This search determines the biaxial strain in the (001) plane that brings the strain normal to the plane of Zn13Fe (C2/m) to -0.9 % (tolerance 0.2 %). Each run is a PBE calculation in VASP. Runs are available only at -2, -1, +1 and +2 %.

We begin at -1 % and obtain 0.9 %.
The current value is too high, and a crystal that is stretched in a plane usually gets thinner across it. This points to +2 % as the next setting. It gives -1.8 %.
The last two results, joined by a straight line, point to about +1.0 %. We run the nearest available setting, +1 %, and obtain -0.8 %.
This is within the tolerance, and the search ends.

The table below lists all runs described above in the order in which they were made.

```
strain (%)  normal strain (%)
-1                        0.9
2                        -1.8
1                        -0.8
```